At what biaxial strain in the (001) plane does GaN (zinc blende) have a mean nearest-neighbour distance of 1.9624 Å, to within 0.0010 Å? I find out with calculations in VASP 6.6.1, using PBEsol. The available settings are limited to 0, +1, +2 and +3 %. No other settings can be run.

At +1 % the result is 1.9530 Å. So far the result is too low. It is known that stretching a crystal usually moves its atoms apart. This points me to +2 %, and that run gives 1.9589 Å. On a straight line through the last two runs the target lies at about +2.6 %, so I go to +3 %, the nearest setting on offer. It gives 1.9648 Å. I end the search without a match. Between +2 % and +3 %, two neighbouring settings, the result passes 1.9624 Å, yet both fall outside the tolerance. Of the two, +3 % comes closest with 1.9648 Å. Interpolating linearly, I place the target at about +2.6 %.